Calculations with MACE-MPA-0 in MACE are used to find which of 12 films with (001) faces that contain molybdenum has a surface energy of 2.2 J/m². Candidates are taken one by one, and a deviation of up to 0.1 J/m² is accepted.

Previous calculations provide the mean nearest-neighbour distance for all candidates:

| candidate | crystal structure | film | mean nearest-neighbour distance (Å) |
|---|---|---|---|
| MoP4(001) | C2/c | 5.4 Å | 2.231 |
| MoGe2(001) | Pnma | 4.3 Å | 2.561 |
| BaMoO4(001) | I4_1/a | 12.6 Å | 1.967 |
| W2Mo(001) | Fmmm | 13.5 Å | 2.720 |
| CrMoSiGe(001) | P2_1 | 4.8 Å | 2.393 |
| W3Mo2Si10(001) | Fmmm | 11.4 Å | 2.550 |
| PtMo(001) | Pmma | 19.6 Å | 2.722 |
| Ni4Mo(001) | I4/m | 7.0 Å | 2.511 |
| ZnMoO4(001) | P2/c | 4.9 Å | 1.816 |
| Mo2C(001) | Pbcn | 5.2 Å | 2.032 |
| MoGe(001) | P2_13 | 10.0 Å | 2.530 |
| WMoSi4(001) | I4_1/amd | 15.6 Å | 2.579 |

Earlier results for films with (001) faces that contain molybdenum show that those with a larger mean nearest-neighbour distance mostly have a higher surface energy. This guides the choice of the next candidate.

The search starts with CrMoSiGe(001), which gives 1.6 J/m². Too low. The search moves to a larger mean nearest-neighbour distance and takes WMoSi4(001) (2.579 Å). Its result is 2.2 J/m². That settles it: this is the crystal that was looked for.